The question was which of 11 crystals of space group R-3m that contain carbon would give a Fermi velocity of 4.79 ×10⁵ m/s, with a tolerance of 0.10 ×10⁵ m/s. Candidates were calculated one after the other with PBEsol in Elk. The geometries came from an earlier relaxation with PBE. The table below gives the mean atomic mass of every candidate, which was known beforehand.

```
candidate,mean atomic mass (u)
TaWC2,97
NbVC2,42
ZrVC2,42
TiVC2,31
TaNbC2,74
ScVC2,30
HfTaC2,96
ZrHfC2,73
In2CO,64
TaVC2,64
Ti2CN,30
```

We used a trend seen in earlier results for crystals of space group R-3m that contain carbon: a higher mean atomic mass mostly went with a higher Fermi velocity. HfTaC2 was taken first, and its Fermi velocity came out at 7.30 ×10⁵ m/s. The result was above the target, and we moved to a lower mean atomic mass with NbVC2 (42 u), which gave 4.75 ×10⁵ m/s. This was the crystal we had been looking for, and the search ended there.